## Tuning the mean nearest-neighbour distance of ZnS (P6_3mc) by biaxial strain in the (10-10) plane

This search looks for the biaxial strain in the (10-10) plane that brings the mean nearest-neighbour distance of ZnS (P6_3mc) to 2.3164 Å. A deviation of up to 0.0020 Å is accepted. All runs use MACE-MPA-0 in MACE 0.3.16. Runs were possible only at the settings -3.6, -2.4, -1.2 and 0 %.

Run one is at 0 %, with a result of 2.3589 Å. The result so far is too high. It is known that stretching a crystal usually moves its atoms apart. The next run therefore uses -1.2 %. It gives 2.3438 Å.

By a linear estimate, the target lies at roughly -3.4 %. The run is made at -3.6 %, the nearest available setting. It returns 2.3173 Å. The run at -3.6 % gives 2.3173 Å, which is close enough to 2.3164 Å. This concludes the search.